Matching a required electron affinity within a set of films that contain aluminium

Using SCAN in GPAW 26.7.0, the electron affinity is calculated for one candidate after another, in order to find which of 14 films that contain aluminium reaches 5.09 eV within 0.05 eV. Prior to the calculations, each crystal structure had been relaxed with PBEsol. For each candidate, the band gap has already been calculated. The values are as follows.

```
candidate         crystal structure    film  band gap (eV)
AlGaSbP(11-20)                 P3m1  12.3 Å           0.93
AlBPN(11-20)                    R3m   9.5 Å           1.35
Al3As2P(010)                     Cc  17.9 Å           1.24
AlH3(010)                      Pnnm  11.0 Å           3.39
AlGaB2N4(010)                    Cm   7.1 Å           2.43
GaAlN2(11-20)                  P3m1   9.4 Å           2.82
AlGa2As2P(11-20)               P3m1   7.9 Å           1.33
Al2GaAs3(11-20)                P3m1   4.0 Å           2.02
Al2GaAsP2(11-20)               P3m1   3.9 Å           2.27
AlP(110)                zinc blende   3.9 Å           2.60
AlGa2P3(100)                   Imm2   5.8 Å           0.66
Al2InAs3(100)                 I-4m2   8.2 Å           1.25
AlGaInAs3(100)                 Imm2   8.2 Å           1.19
Al3Ga2As3P2(010)                 Cm   7.9 Å           1.42
```

The choice is guided by earlier results for films that contain aluminium: where the band gap is larger, the electron affinity mostly takes a smaller value. The search begins with Al2GaAs3(11-20). Its electron affinity is calculated to be 3.71 eV. The value is too low. Taking AlGa2P3(100) next, whose band gap is 0.66 eV and thus smaller, gives 5.11 eV. This crystal therefore satisfies the condition, and the search ends after two runs.